Target: a mean nearest-neighbour distance of 2.343 Å for BiF3 (Pnma), to within 0.005 Å. Variable: biaxial strain in the (001) plane. Calculations: PBE, CP2K. Calculations are available only at -4.5, -3, -1.5 and 0 %.

Run 1: -3 %, result 2.316 Å.

The result is too low. The next setting, 0 %, was taken on the side indicated by the fact that stretching a crystal usually moves its atoms apart. It gave 2.359 Å.

By a linear estimate from the two latest runs, the target lies at about -1.1 %. The run is made at -1.5 %, the nearest possible setting, and gives 2.335 Å.

Neither -1.5 % nor 0 % gives a result within the tolerance, although the target 2.343 Å lies between their results and no setting lies between them. The better of the two is -1.5 %, at 2.335 Å. The linear estimate for the target is about -1.0 %.